The minimum direct gap of Sc3In2N5 (Immm) depends on the biaxial strain in the (100) plane. We look for the setting that gives 1.17 eV, within 0.02 eV. Each run uses r2SCAN in the unnamed code. We can run the calculation only at -1.5, 0, +1.5 and +3 %.

We begin with +1.5 %. This gives 1.34 eV.

This is above the target. We do not yet know the direction, so a second run at 0 % follows. It yields 1.48 eV.

We draw a straight line through the last two results. It hits the target near +3.3 %. We run at +3 %, the closest setting, and get 1.18 eV.

This is close enough. We end the search here.